The question is which of 15 crystals that contain germanium has a mean nearest-neighbour distance of 2.081 Å, within 0.030 Å. I calculated candidates one at a time using CHGNet 0.3.0 in the chgnet package.

For each candidate the mean atomic mass is already known and given here.

| candidate | structure | mean atomic mass (u) |
|---|---|---|
| Si2GeC | P3m1 | 35.2 |
| TiGe2O6 | C2 | 32.1 |
| Pt4SiGe | P-6m2 | 146.8 |
| HfSiGe2O8 | P3 | 40.0 |
| ZrHfGeO6 | P3m1 | 48.7 |
| ZnCu2GeSe4 | I-42m | 72.6 |
| TiSiGe | C2/m | 49.5 |
| Si2Ge9Sn | P3m1 | 69.0 |
| TiGe | zinc blende | 60.2 |
| ZrGeO4 | P2/c | 38.0 |
| SiGe2 | Imm2 | 57.8 |
| MgGe2TeO6 | Fm-3m | 39.3 |
| SiGe | Imm2 | 50.4 |
| Ge3Sn4C | P-43m | 88.1 |
| ZrGeO3 | Amm2 | 42.4 |

The choice follows a trend seen earlier among crystals that contain germanium, where a higher mean atomic mass mostly goes with a larger mean nearest-neighbour distance.

For TiSiGe, the first one I calculated, the mean nearest-neighbour distance is 2.531 Å.

Too high. I moved to Si2GeC, whose mean atomic mass is lower at 35.2 u, and got 2.059 Å.

This is the crystal I was looking for, so the search ends here.